### Selecting one of the crystals of four elements by formation energy

Which of 13 crystals of four elements has a formation energy of -1.144 eV/atom, within 0.100 eV/atom? I calculated the formation energy with MACE-MPA-0 in MACE 0.3.16, one candidate at a time.

Earlier calculations give the mean nearest-neighbour distance of all candidates, as listed below.

| candidate | mean nearest-neighbour distance (Å) |
|---|---|
| InCd2Ag4Pd (R-3m) | 2.856 |
| Hf2SiPbO8 (I-4m2) | 1.889 |
| Sc2CdSi2O8 (P-3c1) | 1.745 |
| LaBiTeO2 (I4mm) | 2.584 |
| Nb4Co4SiGe3 (P-43m) | 2.472 |
| FeNi5PdRe (P4/mmm) | 2.557 |
| ZrTiPb2O6 (Imm2) | 2.045 |
| RbYCdN2 (P222) | 2.506 |
| YAlCo3Si (P6/mmm) | 2.428 |
| BaSrNi2S6 (P-6m2) | 2.475 |
| Na2Li2SeO (R3m) | 2.333 |
| TaInSi2O8 (I-4m2) | 1.724 |
| TiNbCN (P4mm) | 2.131 |

Among crystals of four elements, earlier results show that those with a larger mean nearest-neighbour distance mostly have a higher formation energy. I used this to guide the choice. I started with Sc2CdSi2O8, which gives -2.917 eV/atom. That is too low, so I turned next to a crystal with a larger mean nearest-neighbour distance: Na2Li2SeO, whose mean nearest-neighbour distance is 2.333 Å. It gives -1.183 eV/atom. This crystal meets the target of -1.144 eV/atom, and I ended the search here.